A target net spin moment per atom among films that contain germanium

There are 12 films that contain germanium to choose from. We look for one with a net spin moment per atom of 0.58 μB, within 0.03 μB, calculating one candidate at a time with PBE in GPAW 26.7.0.

Previous calculations supply the mean nearest-neighbour distance for all candidates. They are listed below.

```json
[
  {"candidate": "Mn3Al5Fe2Ge5(100)", "crystal structure": "–", "film": "10 Å, Fe at the surface", "mean nearest-neighbour distance (Å)": 2.4880},
  {"candidate": "Mn2FeGe(100)", "crystal structure": "Ama2", "film": "8.3 Å", "mean nearest-neighbour distance (Å)": 2.4994},
  {"candidate": "Na2Mn3Al5Ge5(100)", "crystal structure": "–", "film": "10 Å, Na at the surface", "mean nearest-neighbour distance (Å)": 2.5865},
  {"candidate": "VGeO4(010)", "crystal structure": "Cmmm", "film": "6.4 Å", "mean nearest-neighbour distance (Å)": 1.8329},
  {"candidate": "FeMoGe2(001)", "crystal structure": "P2_1", "film": "9.8 Å", "mean nearest-neighbour distance (Å)": 2.4030},
  {"candidate": "MnGe(001)", "crystal structure": "P2_13", "film": "9.5 Å", "mean nearest-neighbour distance (Å)": 2.4521},
  {"candidate": "MnNi2Ge2(001)", "crystal structure": "Cmcm", "film": "5.0 Å", "mean nearest-neighbour distance (Å)": 2.4092},
  {"candidate": "FeGe(001)", "crystal structure": "P2_13", "film": "9.3 Å", "mean nearest-neighbour distance (Å)": 2.3958},
  {"candidate": "MnNiGe(11-20)", "crystal structure": "P6_3/mmc", "film": "4.1 Å", "mean nearest-neighbour distance (Å)": 2.5172},
  {"candidate": "Fe2SiGe(100)", "crystal structure": "P2_1", "film": "13.7 Å", "mean nearest-neighbour distance (Å)": 2.3513},
  {"candidate": "Fe3Si2Ge(10-10)", "crystal structure": "–", "film": "7 Å, Ge at the surface", "mean nearest-neighbour distance (Å)": 2.3621},
  {"candidate": "CrGeTe2(001)", "crystal structure": "Pnnm", "film": "6.1 Å", "mean nearest-neighbour distance (Å)": 2.8180}
]
```

In earlier results for films that contain germanium, the mean nearest-neighbour distance and the net spin moment per atom mostly rise together, so a larger mean nearest-neighbour distance points to a larger net spin moment per atom. This rule informs the choice. The first candidate is VGeO4(010). Its net spin moment per atom comes out as 0.17 μB. This is too low, so a crystal with a larger mean nearest-neighbour distance comes next. It is Fe2SiGe(100), with a mean nearest-neighbour distance of 2.3513 Å, and it gives 0.59 μB. The result falls within the tolerance around the target. This crystal is therefore the one looked for, found after two runs.